The aim here is to find the share of Sn replaced by Pb at which LaSnO (P4/nmm) has a lattice parameter c of 8.3423 Å, within 0.0005 Å. The calculations use PBEsol in SIESTA 5.4.2. Runs exist for 0, 25, 50, 75 and 100 % and for no other settings.

At 100 %, the first result is 8.3574 Å.

An extreme setting was tried first. The value there is too high. Only one direction is left open. Setting 75 % is run next. It yields 8.3496 Å.

A linear estimate from the last two runs points to about 52 %. We use 50 %, the closest setting available, and get 8.3437 Å.

Still short of the target, though moving the right way. Going on to 25 % gives 8.3424 Å.

This is close enough to the target of 8.3423 Å, and the search ends after four runs.

All runs mentioned so far are collected below, in the order they were carried out.

| share replaced (%) | c (Å) |
|---|---|
| 100 | 8.3574 |
| 75 | 8.3496 |
| 50 | 8.3437 |
| 25 | 8.3424 |